The task is to find, among 12 films that contain arsenic, one whose ionisation energy is 7.7 eV within 0.1 eV. The ionisation energy comes from r2SCAN calculations in VASP 6.6.1, run for one candidate at a time. Earlier calculations already provide the mean nearest-neighbour distance of all candidates:

| candidate | crystal structure | film | mean nearest-neighbour distance (Å) |
|---|---|---|---|
| AlGaAsN(11-20) | R3m | 3.6 Å | 1.9636 |
| BSi2As(110) | I-42d | 3.6 Å | 1.9909 |
| Ga5As2P3(100) | C2 | 4.4 Å | 2.5277 |
| Al3GaIn2As3P3(010) | Cm | 18.2 Å | 2.4058 |
| B3SbAs2(010) | Imm2 | 20.9 Å | 2.0975 |
| GaAlAs2(11-20) | R3m | 6.0 Å | 2.4375 |
| MgSiAs2(110) | I-42d | 4.2 Å | 2.3290 |
| Ga6SbAs5(10-10) | P31m | 12.1 Å | 2.4484 |
| LaAsTe(010) | Pnma | 4.1 Å | 2.7761 |
| RbAsF6(11-20) | R-3 | 11.4 Å | 1.8921 |
| YAsO4(001) | I4_1/a | 8.4 Å | 1.8030 |
| Al3Ga2As5(11-20) | R3m | 4.0 Å | 2.3865 |

Earlier results for films that contain arsenic show that those with a larger mean nearest-neighbour distance mostly have a lower ionisation energy. That guides the choice of the next candidate.

Starting with Ga5As2P3(100), the calculated ionisation energy is 4.9 eV.

The result is below the target, so I moved to a crystal with a smaller mean nearest-neighbour distance, namely AlGaAsN(11-20) at 1.9636 Å. It gives 5.9 eV.

The last result lies below the target. Going to a smaller mean nearest-neighbour distance, the choice is YAsO4(001) with 1.8030 Å, giving 7.7 eV.

That is within the tolerance, so this crystal is the one being looked for.